The strain along [0001] under uniaxial stress at which Y2ScAlO6 (R-3) reaches a target mean nearest-neighbour distance

I looked for the strain along [0001] under uniaxial stress at which the mean nearest-neighbour distance of Y2ScAlO6 (R-3) reaches 1.9868 Å, within 0.0006 Å, by calculating it with PBEsol in GPAW. Only -1.6, -0.8, 0, +0.8 and +1.6 % can be used as settings.

The first run, at -1.6 %, gives 1.9815 Å. The value so far is too low. Since stretching a crystal usually moves its atoms apart, I moved to 0 %, which gave 1.9869 Å. That is close enough to the target of 1.9868 Å, and no further runs were needed. Interpolated between the calculated points, the setting for exactly 1.9868 Å is roughly -0.030 %.